## Among crystals that contain selenium: which crystal has the minimum direct gap we need

Our candidates are 12 crystals that contain selenium. The goal is a minimum direct gap of 1.21 eV, within 0.04 eV. Each calculation uses PBE in CP2K and covers one crystal.

For each candidate we already know the mean atomic mass. The table lists it.

\begin{tabular}{lr}
\hline
candidate & mean atomic mass (u) \\
\hline
Cd3HgSe2S2 (P3m1) & 95 \\
MgCdSeS (P3m1) & 62 \\
Pb4SeS3 (Pm-3m) & 125 \\
Na2Li2SeO (R-3m) & 26 \\
K3GaSe3 (P2\_1/c) & 61 \\
Y2Te2Se (P-6m2) & 102 \\
Zn6Se5S (Cm) & 68 \\
Ge5Te3SeS (Cm) & 86 \\
Pb2SeS (Pmmm) & 131 \\
TeSe5 (C2) & 87 \\
Zn3Cd4Te6Se (R3m) & 106 \\
ZnCd2SeS2 (P3m1) & 72 \\
\hline
\end{tabular}

To choose, we use what earlier results show for crystals that contain selenium. Those with a higher mean atomic mass mostly have a smaller minimum direct gap.

We start with Ge5Te3SeS. The result is 0.67 eV. That is too low. So next we pick a crystal with a lower mean atomic mass: K3GaSe3, at 61 u. It gives 2.10 eV. A linear estimate through the last two points gives a mean atomic mass of about 77 u. Among the remaining crystals, ZnCd2SeS2 is nearest (72 u). We get 0.56 eV. A straight line through the last two results puts the target at a mean atomic mass of about 67 u. Of the crystals left, Zn6Se5S comes nearest, at 68 u. It gives 1.21 eV. That is close enough to 1.21 eV. This crystal is the one we wanted.